At what biaxial strain in the (001) plane does the mean nearest-neighbour distance of AlB3As4 (P-43m) reach 2.141 Å, to within 0.002 Å? We answer this with calculations using PBEsol in GPAW. The runs are restricted to -4.5, -3, -1.5 and 0 %, and no other settings can be used.

The first run, at 0 %, gives 2.156 Å.
Our value is too high. It is known that stretching a crystal usually moves its atoms apart, so the search continues with −1.5 %. This gives 2.140 Å.
This is within the tolerance, so the search stops here.